Finding the biaxial strain in the (001) plane that gives ZnCdTe2 (P-4m2) the wanted volume per atom

I want to find the biaxial strain in the (001) plane at which ZnCdTe2 (P-4m2) has a volume per atom of 30.506 Å³, to within 0.040 Å³. The runs use LDA in VASP 6.6.1. For reference, the settings that can be run are 0, +1.2, +2.4 and +3.6 %. Values in between cannot be computed directly.

First run: at 0 %, the value is 29.992 Å³.

The value so far is too low. Since stretching a crystal usually gives it more volume, the next run moves to +2.4 %, which gives 30.488 Å³. With this result inside the tolerance, the search is complete after two runs.